Which of the single layers reaches a wanted electron affinity

The question is which of 13 single layers reaches an electron affinity of 3.378 eV, within 0.070 eV. I compute the candidates one by one with SCAN in VASP 6.6.1. The crystal structures had been relaxed with r2SCAN before these calculations.

Earlier calculations provide the band gap for each candidate, as follows.

```
candidate,band gap (eV)
CdBr2,3.9
Bi2S2O,2.2
Hf2TeSeS2,0.3
PbBr2,3.1
SnPHO3,4.6
Al6Se5S,2.3
Sb2S2O,2.2
Hf2SeS3,1.3
HfSn3Se2S6,0.8
Tl2O,1.1
Al3GaTe4,1.6
GaTe,1.2
Pt3Te4S2,0.5
```

Among single layers, those with a larger band gap have mostly shown a smaller electron affinity in earlier results. I relied on this when selecting candidates. I start with Al3GaTe4, whose electron affinity comes out at 3.479 eV. Since the value is above the target, I choose Bi2S2O, whose band gap is larger at 2.2 eV. Its result is 3.380 eV. This crystal meets the target of 3.378 eV, which ends the search.